## Looking among crystals that contain sodium for a given Young's modulus

Among 12 crystals that contain sodium, I want the one whose Young's modulus comes to 41.7 GPa within 2.0 GPa. The Young's modulus is calculated with PET-MAD-S 1.6 in UPET, candidate by candidate. For each candidate the volume per atom is already known from earlier calculations, as follows.

\begin{tabular}{lrr}
\hline
candidate & structure & volume per atom (Å³) \\
\hline
NaCaLaCl6 & P312 & 28.76 \\
NaMgSb & P4/nmm & 27.20 \\
Ba2Na2CS & P-6m2 & 25.18 \\
NaH & rock salt & 13.69 \\
NaCuSnN2 & P-4m2 & 15.43 \\
Na3Ag2Cl5 & R-3m & 21.89 \\
Rb2Na2PBr & P4mm & 32.83 \\
Na3Li3Bi2 & P3m1 & 26.02 \\
Na6ZnGa2 & R-3m & 26.17 \\
Na3P & I4/mmm & 20.52 \\
NaBO2 & I-42d & 8.43 \\
NaLaAl2Ge2 & Pmm2 & 23.71 \\
\hline
\end{tabular}

My choice follows earlier results for crystals that contain sodium, in which a larger volume per atom mostly came with a lower Young's modulus. I start with Rb2Na2PBr: 23.4 GPa. Below target, so I go to NaCaLaCl6, with a smaller volume per atom of 28.76 Å³, and get 30.5 GPa. A straight line through the last two results puts the target at a volume per atom of about 22.34 Å³. Of the candidates left, Na3Ag2Cl5 is nearest (21.89 Å³), and it gives 33.5 GPa. Too low. I switch to a smaller volume per atom, choosing Na3P at 20.52 Å³: 42.5 GPa. It matches 41.7 GPa within the tolerance, so this is the crystal I wanted.